Here we have 10 crystals of three elements, and we want the one whose minimum optical phonon frequency is 46.55 cm⁻¹, within 4.00 cm⁻¹. We'll compute minimum optical phonon frequency candidate by candidate with PET-OMat-S in UPET. For each candidate, the bulk modulus is already known from earlier calculations, as shown in the table.

| candidate | bulk modulus (GPa) |
|---|---|
| AlCuTe2 (I-42d) | 50.0 |
| Ti2RhRu (P4/mmm) | 190.4 |
| HfW5Si9 (Fmm2) | 201.2 |
| Sn6SbAs3 (R-3m) | 34.0 |
| TiNbAl10 (P312) | 97.5 |
| CdSnTe3 (R3m) | 42.5 |
| YHfN2 (P4/mmm) | 203.0 |
| Zr4VN5 (R-3m) | 237.8 |
| Zr3Mo2N5 (R-3m) | 255.9 |
| Ti3Al2Ni3 (Pm) | 128.0 |

Looking at earlier results for crystals of three elements, we see that a higher bulk modulus usually comes with a higher minimum optical phonon frequency. That tells us where to look.

1. We begin with YHfN2 and get a minimum optical phonon frequency of 169.80 cm⁻¹.
2. Too high. Next is Sn6SbAs3, whose bulk modulus is lower at 34.0 GPa, and it gives 25.45 cm⁻¹.
3. A straight line through the last two results puts the target at a bulk modulus of about 58.7 GPa. The closest remaining candidate is AlCuTe2, at 50.0 GPa, and it gives 49.81 cm⁻¹.

That's within the tolerance of the target, so we have found our crystal.